# Locating a prescribed ionisation energy within films with (110) faces

This search runs through 11 films with (110) faces one at a time, calculating the ionisation energy with PBE in CP2K, until one gives 7.755 eV within 0.200 eV. Before these calculations, all structures had been relaxed with PBEsol. Previous calculations provide the following band gap for the candidates.

| candidate | crystal structure | film | band gap (eV) |
|---|---|---|---|
| BP(110) | zinc blende | 6.4 Å | 0.7 |
| HfSiO4(110) | I4_1/amd | 9.3 Å | 4.5 |
| Pb5TeS4(110) | I4/m | 20.1 Å | 0.6 |
| NaI(110) | rock salt | 9.0 Å | 3.3 |
| SiS2(110) | I-42d | 11.7 Å | 2.4 |
| HfC(110) | zinc blende | 7.1 Å | 0.4 |
| ScTaO4(110) | I4_1md | 9.5 Å | 3.7 |
| TaCrO4(110) | I4_1md | 4.7 Å | 1.0 |
| Cs2TiBr2Cl4(110) | Imm2 | 18.0 Å | 1.7 |
| Sc4GaN5(110) | C2/m | 11.9 Å | 0.7 |
| InBi(110) | zinc blende | 4.8 Å | 0.7 |

Among films with (110) faces, a larger band gap has mostly gone with a higher ionisation energy in earlier results. The search uses this as a guide.

The search starts with Cs2TiBr2Cl4(110), which gives 6.120 eV. This is too low, so the next candidate has a larger band gap: NaI(110), with 3.3 eV. It gives 5.681 eV. The result for NaI(110) runs against the expected trend. The band gap does not fully determine the outcome. Further candidates follow. Since the value is below the target, the search moves to a larger band gap. HfSiO4(110), at 4.5 eV, yields 7.914 eV. The search ends with this crystal.